The aim here is to find the number of layers for which WSeS (R3m) has a band gap of 0.21 eV, within 0.09 eV, using PBE calculations in GPAW. All structures used here were relaxed beforehand with PBE+D3(BJ). Runs are limited to 1, 2, 3 and 5 layers, and no intermediate settings are available.

Starting at 5 layers, we obtain 0.00 eV. At the extreme setting used first, the value was too low. Settings on one side are therefore the only ones left, and 2 layers was tried next. It gave 0.96 eV. With the target between the values at 2 layers and 5 layers, the next setting is 3 layers, lying between them. The result is 0.25 eV. The result is within the tolerance of the target value, so no further runs are needed.